Finding the pressure that gives YAl2InN4 (Pmmm) a target density

At which pressure does the density of YAl2InN4 (Pmmm) come to 5.90 g/cm³, within 0.01 g/cm³? To answer this, PBEsol calculations are run in VASP at several settings. The set of settings for which runs can be carried out is fixed to 0, 2.5, 5 and 7.5 GPa.

The first run, at 0 GPa, gives 5.77 g/cm³. Because pressure raises the density, and the value so far is too low, the workflow moves to 5 GPa. This run gives 5.91 g/cm³. This result is within the tolerance, so the search ends here. If the results are interpolated, the setting for exactly 5.90 g/cm³ comes out at about 4.64 GPa.